How to tune the band gap of ZnS (P6_3mc) through the biaxial strain in the (0001) plane

At which biaxial strain in the (0001) plane does the band gap of ZnS (P6_3mc) reach 3.06 eV? We allow a tolerance of 0.02 eV and find the answer with HSE06@PBE calculations in GPAW. The crystal structures used here were relaxed beforehand with a different method, r2SCAN. Before we look for an answer, keep in mind that calculations can only be run at a fixed set of settings, namely 0, +1, +2 and +3 %.

To start, we run the calculation at +3 %. It gives 2.92 eV. A value that is too low at an extreme setting narrows the search a good deal: only the settings on one side are left. Following this, we move on to +1 %. The calculation gives 3.19 eV.

If we draw a straight line through the last two results, it meets the target at roughly +2.0 %. We take the closest available setting, +2 %, and get 3.06 eV. That result lies within the tolerance, and we can stop here. The search took three runs.